Which of 10 crystals of two elements has a minimum direct gap of 8.94 eV, within 0.30 eV? We calculate the minimum direct gap with HSE06 in the unnamed plane-wave code, one candidate at a time. We did not relax the structures with the same method. That step was done with PBEsol.

For each candidate we already know the mean atomic mass. The table lists it.

| candidate | structure | mean atomic mass (u) |
|---|---|---|
| Sn3N4 | P31c | 58.88 |
| Si5Ge3 | Cm | 44.79 |
| GeO2 | rutile | 34.88 |
| RuP4 | P-1 | 44.99 |
| Si3Ge | P2_1/m | 39.22 |
| TiO2 | P2_1/c | 26.62 |
| ZrSe2 | P4_2/nmc | 83.06 |
| SiO2 | I4_1/amd | 20.03 |
| SiO2 | rutile | 20.03 |
| Sr3P2 | P-3m1 | 64.96 |

Earlier results for crystals of two elements show that those with a higher mean atomic mass mostly have a smaller minimum direct gap. We use this to guide the choice.

First candidate: GeO2. Its minimum direct gap is 3.54 eV. We are below the target. So we look for a lower mean atomic mass. SiO2 (I4_1/amd), at 20.03 u, gives 8.97 eV. So the search ends here, after two runs. This is the crystal we wanted.